### Mg14AgSb (P-6m2): locating a target transverse strain as a function of strain along [0001] under uniaxial stress

The strain along [0001] under uniaxial stress at which the transverse strain of Mg14AgSb (P-6m2) reaches 0.86 %, within 0.08 %, is determined from SevenNet-l3i5 calculations performed with SevenNet. Only the settings -2, -1, +1 and +2 % were accessible to the calculations.

An initial run at +2 % yields -0.76 %. The current value was too low. Given that a crystal that is stretched in one direction usually shrinks across it, a run at -1 % was carried out, and 0.41 % was found.

A straight line through the last two runs reaches the target at about -2.2 %. The nearest available setting, -2 %, gives 0.81 %. The target of 0.86 % is thus met at -2 %, with 0.81 %, after three runs.